I wanted to find the biaxial strain in the (001) plane at which PbSe (rock salt) has a minimum direct gap of 0.851 eV (tolerance 0.010 eV), so I ran VASP 6.6.1 with HSE06 at several settings. The crystal structures I started from were relaxed with PBE. Any run I do has to be at one of -1.6, -0.8, 0, +0.8 and +1.6 %, as no other settings are possible.

At 0 %, the first result was 0.884 eV. The value was above the target. Since a single run doesn't show the direction, I made a second one at −0.8 %, which gave 0.831 eV. I could not find a setting within the tolerance. The target, 0.851 eV, lies between what I got for −0.8 % and for 0 %, which are next to each other in the list. −0.8 % is closer, with 0.831 eV, and linear interpolation suggests the target would be reached near −0.50 %.